**Finding a target density among crystals of space group R3m that contain carbon**

It is to be determined which of 11 crystals of space group R3m that contain carbon reaches a density of 5.1 g/cm³, with a tolerance of 0.2 g/cm³. The calculations are run one candidate at a time in UPET 0.3.1, with PET-MAD-S 1.6. The table below gives the known mean atomic mass of every candidate.

```
candidate  mean atomic mass (u)
TiTaC2                    63.21
GeSn6C9                   55.81
SiSnC3                    36.57
Sb2CS                     71.90
GeSn2C                    80.52
Ti4MoC2N3                 35.35
HfTiCN                    63.09
HfNbC                     94.47
Ti4WC2N3                  44.14
TiSi4C5                   22.03
VWCO                      65.70
```

Earlier results for crystals of space group R3m that contain carbon show that those with a higher mean atomic mass mostly have a higher density. This was used to guide the choice of candidates.

First, TiSi4C5 is tried, giving 3.4 g/cm³. Too low a value is found, so the search moves to a higher mean atomic mass. For SiSnC3, with 36.57 u, 5.1 g/cm³ is obtained. With this, the sought crystal is found, and no further candidates were calculated.